## Setting share of Se replaced by S so that MgZn2CdSe4 (Cm) has the wanted mean nearest-neighbour distance

The aim is to find the share of Se replaced by S at which MgZn2CdSe4 (Cm) has a mean nearest-neighbour distance of 2.403 Å, to within 0.006 Å. The runs use PET-OMat-S in UPET 0.3.1. Only the settings 0, 25, 50, 75 and 100 % are available, so the search is limited to these values.

The search opens with a run at 50 %, which gives 2.436 Å.

Too high so far. To learn which way to move, we add a run at 100 %, which gives 2.401 Å. That result is close enough to the target of 2.403 Å, and we stop after two runs.